# Selecting a crystal from films with (010) faces that contain molybdenum by its surface energy

The task is to identify, among 14 films with (010) faces that contain molybdenum, a crystal whose surface energy equals 2.74 J/m² within 0.07 J/m². Calculations are performed with MACE-MPA-0 in MACE for one candidate at a time. The table below gives, for each candidate, the mean nearest-neighbour distance obtained in earlier calculations.

| candidate | crystal structure | film | mean nearest-neighbour distance (Å) |
|---|---|---|---|
| TaW2Mo3(010) | Cmm2 | 4.5 Å | 2.651 |
| HfMoAs4(010) | Cm | 6.7 Å | 2.550 |
| TiNbMo2(010) | Imm2 | 4.5 Å | 2.623 |
| W3Mo(010) | Cmmm | 6.7 Å | 2.729 |
| Ta2Mo3(010) | Fmmm | 6.9 Å | 2.734 |
| Zr3Ru2MoSi3(010) | Amm2 | 11.8 Å | 2.569 |
| AgMo(010) | P2_1/m | 12.3 Å | 2.597 |
| MoP4(010) | C2/c | 11.1 Å | 2.223 |
| W2Mo(010) | Cmmm | 4.8 Å | 2.664 |
| Zr2NbMoC4(010) | C2/m | 6.4 Å | 2.118 |
| WMo4(010) | Fmmm | 8.9 Å | 2.681 |
| WMoSi2Ge2(010) | Amm2 | 7.0 Å | 2.597 |
| VMo4(010) | Fmmm | 8.9 Å | 2.634 |
| ZrMo2N3(010) | Cmc2_1 | 22.5 Å | 2.171 |

For films with (010) faces that contain molybdenum, earlier results indicate that a larger mean nearest-neighbour distance mostly comes with a higher surface energy, so the next candidate is picked accordingly.

For WMo4(010), with which the search opens, the result is 2.86 J/m². The result is above the target, so we continue with TaW2Mo3(010), a candidate with a smaller mean nearest-neighbour distance (2.651 Å), and obtain 2.75 J/m². The crystal therefore matches the target within the tolerance and is the one the search was looking for.